Calculations with MACE-MPA-0 in MACE 0.3.16 search 11 crystals that contain yttrium for a longitudinal speed of sound of 6.148 km/s, within 0.100 km/s. One candidate is calculated at a time. Earlier calculations provide the volume per atom of all candidates. They are collected in the table below.

\begin{tabular}{lrr}
\hline
candidate & structure & volume per atom (Å³) \\
\hline
Y2O3 & P2\_1/m & 14.08 \\
Y4P2Se3 & P-6m2 & 27.38 \\
YAlIn2N4 & I-4 & 15.09 \\
CaY2CrO6 & R-3 & 13.06 \\
Y4PIO4 & C2/m & 18.71 \\
YTaO4 & Cmmm & 13.59 \\
LuYAl2O6 & Pm & 11.73 \\
LiY3Se2S3 & P-62m & 35.79 \\
RbCaYTe3 & Cmcm & 39.59 \\
YSc8InN10 & P-1 & 11.95 \\
YCoCu & Imma & 15.87 \\
\hline
\end{tabular}

In crystals that contain yttrium, the volume per atom and the longitudinal speed of sound mostly move in opposite directions, as earlier results show. Those with a larger volume per atom thus tend to have a lower longitudinal speed of sound. This guided the search.

First, Y2O3 is tried. It gives a longitudinal speed of sound of 5.914 km/s.

This is too low. A crystal with a smaller volume per atom is next. This is YSc8InN10, with a volume per atom of 11.95 Å³. It gives 8.633 km/s.

The last two results define a straight line. It reaches the target near a volume per atom of 13.90 Å³. YTaO4, with 13.59 Å³, is closest. It yields 6.314 km/s.

Of the values computed in three runs, the one for YTaO4 (6.314 km/s) came closest. By those results and the search rule, the wanted crystal should have a volume per atom between 13.59 Å³ and 14.08 Å³. No untried candidate falls there, so the search ends without a result.